Looking through crystals of space group Cm that contain selenium to match a required minimum direct gap

Among 9 crystals of space group Cm that contain selenium, the aim was to find one with a minimum direct gap of 0.928 eV, within 0.050 eV. Each candidate was calculated separately with WC in GPAW. Before these calculations, all structures had been relaxed with r2SCAN. The mean atomic mass of each candidate was already known and is listed in the following table.

```
candidate    mean atomic mass (u)
Cd6HgTe6Se                    123
MgCd6Te6Se                    110
Zn3CdTeSeS2                    72
Zn3SeS2                        57
Mg5PbSe3S3                     55
ZnCd6Te6Se                    113
Tl3AsSe2S                     125
AlInSe3                        76
ZrSnPb2Se6                    110
```

Among crystals of space group Cm that contain selenium, a higher mean atomic mass had mostly come with a smaller minimum direct gap in earlier results, so this trend was followed when picking candidates.

First, MgCd6Te6Se was calculated, giving a minimum direct gap of 0.653 eV. The value was too low. The next candidate therefore had a lower mean atomic mass: AlInSe3, with 76 u, which gave 0.935 eV. Since this was close enough to 0.928 eV, this crystal was the one looked for and the search ended after two runs.